For ZrTi2NbSi4 (Pmm2), the pressure is sought that gives a volume per atom of 14.4 Å³ to within 0.1 Å³. Each setting is evaluated with PBEsol in VASP 6.6.1. Because the runs were restricted to 0, 2.5, 5 and 10 GPa, intermediate settings are not considered here.

A first calculation is made at 0 GPa and gives 15.3 Å³. As the result is too high and pressure lowers the volume per atom, the search moves to 2.5 GPa. That run gives 15.1 Å³. According to a linear estimate from the last two runs, the target lies at about 11.2 GPa. A run at the nearest available setting, 10 GPa, gives 14.4 Å³. With this value inside the tolerance, no further runs are needed.